At which strain along [0001] under uniaxial stress does the volume per atom of P (R-3m) reach 28.790 Å³, within 0.040 Å³? Calculations with HSE06+D3 in VASP 6.6.1 answer this. Calculations can be done at -1.2, 0, +1.2 and +2.4 % and at no other setting.

The first value, obtained at -1.2 %, is 28.250 Å³. It is known that stretching a crystal usually gives it more volume. With the current value too low, the search continues at 0 %, which yields 28.459 Å³. The last two runs, joined by a straight line, point to about +1.9 %. At +2.4 %, the nearest setting available, the result is 29.054 Å³. By a linear estimate from the last two runs, the target lies at about +1.3 %. The next run is at +1.2 %, the nearest available setting, and gives 28.804 Å³. The result lies close enough to 28.790 Å³, so the search stops after four runs.